We searched 12 crystals that contain indium for a volume per atom of 10.902 Å³ within 0.600 Å³, calculating one candidate at a time with PET-OMAD-S in UPET 0.3.1.

The mean atomic mass is already known for all candidates:

| candidate | mean atomic mass (u) |
|---|---|
| In2HgS4 (spinel) | 80 |
| AlGaInAs3 (Pmm2) | 73 |
| LiInSn (half-Heusler) | 80 |
| GaIn2As3 (P3m1) | 87 |
| GaInAs2N4 (P3m1) | 49 |
| TaInC2 (P6_3mc) | 80 |
| InNiBi (half-Heusler) | 127 |
| Sc6In2CN (Fm-3m) | 53 |
| Sc3Ga2InN6 (C2/m) | 39 |
| Sc4InB2N7 (Cm) | 30 |
| HfInC2 (P2/m) | 79 |
| In4As3P (P-43m) | 89 |

For crystals that contain indium, earlier results mostly pair a higher mean atomic mass with a larger volume per atom, and this guides the search.

First up is TaInC2: 15.070 Å³. Since the value is too high, we pick Sc6In2CN with its lower mean atomic mass (53 u) and obtain 17.731 Å³. Sc6In2CN took the value further from the target despite its mean atomic mass, so the rule of thumb has limits here. We continue. Since the value is too high, we pick Sc4InB2N7 with its lower mean atomic mass (30 u) and obtain 11.356 Å³. That is within tolerance. This crystal is the one looked for, and the search ends.